Choice of thickness of a film with (010) faces to reach a specified ionisation energy for ZrTiPb2O6 (Amm2)

Using CP2K with LDA, a series of runs is made to locate the thickness of a film with (010) faces at which the ionisation energy of ZrTiPb2O6 (Amm2) matches 5.74 eV to within 0.02 eV. Structural relaxation was carried out separately, with PBEsol, before the present calculations were run. Calculations can be run only at the following settings: 4, 8, 12 and 16 Å.

The first run, at 12 Å, gives 5.79 eV. The value is too high. With only one point there is no indication of direction, so a second run follows at 16 Å, giving 5.80 eV. Since the value moved further from the target, the next run goes the other way, to 4 Å. The result is 5.31 eV. With the results at 4 Å and 12 Å on either side of the target, 8 Å is chosen as a point in between, giving 5.73 eV. That lies within tolerance of the target of 5.74 eV, and the search stops after four runs.